The goal is an elastic constant C13 of 161.7 GPa, within 3.0 GPa. The candidates are 12 crystals of space group P4/mmm that contain platinum. We calculate them one after the other with PBEsol, using GPAW 26.7.0.

For each candidate, the formation energy is known from earlier work. Here are the values.

```
candidate  formation energy (eV/atom)
Al2PtMo                       -0.5594
Cu2PtW                         0.3272
MnPt                          -0.3507
ZnPt                          -0.5705
InCuPt2                       -0.3776
Ta2PtW                        -0.2697
Al2PtRu                       -0.9075
Al2PtW                        -0.4065
PtWMo2                        -0.0779
LiFePt2                       -0.2833
K2PtF4                        -2.0846
NiPt                          -0.0792
```

This rule holds for crystals of space group P4/mmm that contain platinum in earlier results: if the formation energy is higher, the elastic constant C13 is mostly higher too. It guides the search.

We start with NiPt. Its elastic constant C13 comes out as 204.2 GPa.

The value is above the target. So the next crystal should have a lower formation energy. Al2PtMo has -0.5594 eV/atom, and it gives 180.4 GPa.

A linear estimate from the last two results gives a formation energy of about -0.9367 eV/atom. Among the crystals left, Al2PtRu is nearest, at -0.9075 eV/atom. It gives 163.9 GPa.

The search ends here, after three runs. This is the crystal we looked for.